**Searching crystals of two elements for a target density**

The goal is a density of 3.36 g/cm³, within 0.30 g/cm³, among 13 crystals of two elements. We calculate candidates one by one with r2SCAN+rVV10 in the unnamed plane-wave code. The table lists the mean atomic mass of each candidate, which is already known.

```
candidate	structure	mean atomic mass (u)
RuO2	rutile	44.36
TaSe2	P6_3/mmc	112.96
ZnTe	P6_422	96.49
Cu8W	I4/mmm	76.91
VNi2	Immm	56.11
GeO2	Fd-3m	34.88
CdAg	CsCl type	110.14
CrB2	P6_3/mmc	24.54
SiC	zinc blende	20.05
As2Se3	C2/m	77.35
CS2	rutile	25.38
Na9Sn4	Cmcm	52.44
AgF2	Pbca	48.62
```

The choice of candidates follows earlier results for crystals of two elements, in which those with a higher mean atomic mass mostly show a higher density. For CrB2, the first candidate, we get 5.29 g/cm³. We need a lower result, so we take SiC, with a lower mean atomic mass of 20.05 u. The calculation gives 3.23 g/cm³. So this crystal is the one we look for, found after two runs.